### Crystals that contain germanium: identification of a crystal with a specified effective hole mass

Which of 8 crystals that contain germanium has an effective hole mass of 1.612 mₑ within 0.040 mₑ? To answer this, the effective hole mass was calculated candidate by candidate using PBE+D3(BJ) in GPAW 26.7.0. Prior to these calculations, the crystal structures were relaxed with PBEsol. The candidates and their minimum direct gaps, as obtained in earlier calculations, are as follows.

| candidate | minimum direct gap (eV) |
|---|---|
| Al2GeSnO6 (R3) | 1.93 |
| Cd2SiGeN4 (P2_1) | 1.77 |
| CdGeH2O4 (Pm) | 1.47 |
| SiGe5N8 (F-43m) | 2.02 |
| GeSnSe4 (I-4) | 1.23 |
| Mg2SiGeN4 (P2_1) | 3.64 |
| Mg2GeH2O5 (Imm2) | 4.02 |
| SiGe5N8 (R-3m) | 2.24 |

Earlier results for crystals that contain germanium show that those with a larger minimum direct gap mostly have a larger effective hole mass. This trend guided the choice of candidates.

The first candidate is Cd2SiGeN4, with an effective hole mass of 1.132 mₑ. The result is too low. The next candidate, Al2GeSnO6, has a larger minimum direct gap (1.93 eV) and gives 1.611 mₑ. This crystal meets the criterion, and the search stops here.